Searching among crystals of 5 elements for a crystal with a given maximum zone-centre phonon frequency without LO shift

The task is to pick from 11 crystals of 5 elements one whose maximum zone-centre phonon frequency without LO shift is 178.2 cm⁻¹, to within 20.0 cm⁻¹. I run SevenNet-0 calculations in SevenNet for one candidate after another. The table below shows the mean nearest-neighbour distance for every candidate, taken from earlier calculations.

```
candidate     structure  mean nearest-neighbour distance (Å)
LaInAg2Se2O2       P4mm                                 2.52
HfSiGeSnO8        I-4m2                                 1.77
KBaGeO3F          P-6m2                                 2.12
KSrSiO3F          P-6m2                                 1.98
BaSrZrPbO6         Pmm2                                 2.25
ScGeSbTe2Se2      I-4m2                                 2.83
MgCu2SiSe2S2       Fmm2                                 2.28
Rb2PbSeSO6         R-3m                                 1.99
RbLaTiNbO6        F-43m                                 2.17
ZrHfGeSnO8          I-4                                 1.95
Sr2Ti2P2OF2      I4/mmm                                 2.34
```

Among crystals of 5 elements, a larger mean nearest-neighbour distance has mostly gone with a lower maximum zone-centre phonon frequency without LO shift in earlier results, and this guides my choice. First I calculate ZrHfGeSnO8: 702.5 cm⁻¹. Too high. I move to a larger mean nearest-neighbour distance and choose LaInAg2Se2O2 (2.52 Å), which gives 407.8 cm⁻¹. The value is too high, so the next candidate is ScGeSbTe2Se2, with a larger mean nearest-neighbour distance of 2.83 Å. It yields 168.6 cm⁻¹. With this I have found the crystal for the target of 178.2 cm⁻¹ after three runs.